# A crystal with a chosen mean nearest-neighbour distance among crystals that contain titanium

This search covers 11 crystals that contain titanium. The target mean nearest-neighbour distance is 2.031 Å, within 0.030 Å. Candidates are calculated one after the other with MACE-MPA-0 in MACE 0.3.16.

The mean atomic mass is already known for each candidate:

| candidate | mean atomic mass (u) |
|---|---|
| TiSn3O8 (P3m1) | 44.33 |
| Ti3Ta3Al2C4 (P3m1) | 65.70 |
| ZrTiPb2O6 (P4mm) | 64.95 |
| TiAlCu6 (Pmm2) | 57.02 |
| Ti3V2N5 (Immm) | 31.55 |
| TiSiSnO6 (P1) | 32.30 |
| TiSiC2 (Cm) | 24.99 |
| TiNbIr2O8 (Cmmm) | 54.43 |
| NaLiLa2Ti4O12 (P1) | 34.56 |
| Ti6GaPb (Pm-3) | 70.52 |
| Ti5C2N3 (R-3m) | 30.54 |

Among crystals that contain titanium, a higher mean atomic mass mostly goes with a larger mean nearest-neighbour distance, according to earlier results. We use this to choose the next candidate.

The first candidate, Ti6GaPb, gives 2.616 Å. Too high. So the next candidate has a lower mean atomic mass. This is NaLiLa2Ti4O12, at 34.56 u. Result: 1.969 Å. This is too low. The next choice is TiSn3O8, whose mean atomic mass is higher, at 44.33 u. It gives 1.885 Å. The result for TiSn3O8 moved away from the target. This goes against the rule of thumb. So the mean atomic mass is not all that counts. The search goes on. Since we are below the target, we move to a higher mean atomic mass and try TiNbIr2O8, with a mean atomic mass of 54.43 u. This gives 2.017 Å. This is the crystal we were looking for. No further candidate is needed.